## Finding the share of S replaced by Se that gives CdS (zinc blende) the mean nearest-neighbour distance I want

To find the share of S replaced by Se at which CdS (zinc blende) has a mean nearest-neighbour distance of 2.5796 Å (within 0.0060 Å), I ran a series of PBEsol calculations with VASP. The choice is restricted to 0, 25, 50, 75 and 100 %, since those are the only settings at which runs can be made.

At 50 %, the first result is 2.5608 Å.

This falls short of the target, but one point alone does not tell the direction, so the next run is at 0 %. It gives 2.5256 Å.

Following a linear estimate based on the last two runs, the target lies near 77 %. The nearest available choice, 75 %, gives 2.5772 Å.

That is within the tolerance of the target, so the search stops here.